The task is to find the pressure at which the lattice parameter c of KLiTa2O6 (R3) reaches 13.76 Å, within 0.02 Å. Calculations with MACE-MPA-0 in MACE answer it. Only 0, 3, 6 and 9 GPa can be used. Other settings are not available for runs.

First run: at 3 GPa, the value is 13.95 Å. So far the result is too high. Since pressure usually shortens the lattice parameters, the search moves to 9 GPa. That run gives 13.76 Å. The result meets the target of 13.76 Å within the tolerance. The search stops after two runs.